This section looks for the share of O replaced by S that brings the volume per atom of NbO2 (Cm) to 12.6 Å³ within 0.4 Å³. Each run is an rVV10 calculation in VASP. The settings we are able to run are 0, 25, 50, 75 and 100 %, and no others.

Starting at 75 %, we obtain 18.9 Å³. That is too high. One run does not tell us which way to go, so we make a second run at 25 %, which gives 15.1 Å³.

The direction was right but the step was too small. Going on to 0 %, we get 12.6 Å³. The result lies within the tolerance, which completes the search.

The following table gives each run mentioned so far, in the order in which it was made.

| share replaced (%) | volume per atom (Å³) |
|---|---|
| 75 | 18.9 |
| 25 | 15.1 |
| 0 | 12.6 |